# Finding the biaxial strain in the (10-10) plane that gives ZnHgTeSe (R3m) a target mean nearest-neighbour distance

The target is a mean nearest-neighbour distance of 2.5586 Å for ZnHgTeSe (R3m), with a tolerance of 0.0020 Å. We vary the biaxial strain in the (10-10) plane and compute each setting with Stillinger-Weber in LAMMPS 22 Jul 2025. Runs are possible only at -4.5, -3, -1.5 and 0 %, and the search therefore stays within this set.

The first run, at −1.5 %, gives 2.5756 Å.

The current value is too high. Since stretching a crystal usually moves its atoms apart, the search moves to −3 %, which gives 2.5598 Å. This is close enough to the target of 2.5586 Å, and the protocol ends after two runs.